### Finding the pressure that sets the lattice parameter c of CdZnS2 (P-4m2)

Goal: the pressure where CdZnS2 (P-4m2)'s lattice parameter c comes to 5.63 Å, within 0.01 Å. Calculations are done with PET-MAD-S 1.6+D3(BJ) in UPET. We can run the calculation at 0, 0.5, 1 and 2 GPa only.

The first run is at 0 GPa. It gives 5.68 Å.

The result is too high. Recall that pressure usually shortens the lattice parameters. We therefore try 0.5 GPa and get 5.67 Å.

Draw a straight line through the last two results. It meets the target near 2.50 GPa. So the next run is at 2 GPa, which gives 5.64 Å.

That is close enough. The search took three runs.